The question is which of 9 crystals with the cubic Laves structure has a Young's modulus of 61.4 GPa, within 1.0 GPa. We calculate the Young's modulus one candidate at a time with PET-OMAD-S in UPET.

Earlier calculations give the following mean nearest-neighbour distance for each candidate.

```
candidate,mean nearest-neighbour distance (Å)
KBi2,3.530
RbBi2,3.558
NaAg2,2.935
CsBi2,3.596
RbSb2,3.413
KSb2,3.382
NaZn2,2.818
NaBi2,3.464
ScAl2,2.814
```

Earlier work on crystals with the cubic Laves structure gives a useful rule of thumb: larger mean nearest-neighbour distance, mostly lower Young's modulus. That is what steers the next pick. Starting with RbSb2, we get a Young's modulus of 44.9 GPa. The result is below target, so a smaller mean nearest-neighbour distance is called for. KSb2 has 3.382 Å and comes out at 44.6 GPa. That went the wrong way. KSb2 does not follow the rule of thumb, which tells us mean nearest-neighbour distance is not all that counts. On with the search. We fell short, so the next pick has a smaller mean nearest-neighbour distance. That is NaAg2, with 2.935 Å, giving 61.9 GPa. This crystal fits the requirement, which wraps up the search after three runs.